## Dependence of the minimum direct gap of W3Se2S4 (single layer) on the biaxial strain in its plane and choice of a working point

Target: a minimum direct gap of 1.712 eV for W3Se2S4 (single layer), within 0.020 eV, reached by adjusting the biaxial strain in its plane. Method: PBEsol, in VASP 6.6.1. The possible settings for a run are limited to -1.2, 0, +1.2 and +2.4 %, so the answer has to be found among these values.

The first run, at +2.4 %, gives 1.555 eV. The starting setting was the most extreme one available, and the value it produced was too low. It follows that the answer must lie among the settings on one side only. The next step therefore takes +1.2 %, with the result 1.704 eV. That is within the tolerance, and no further run is needed.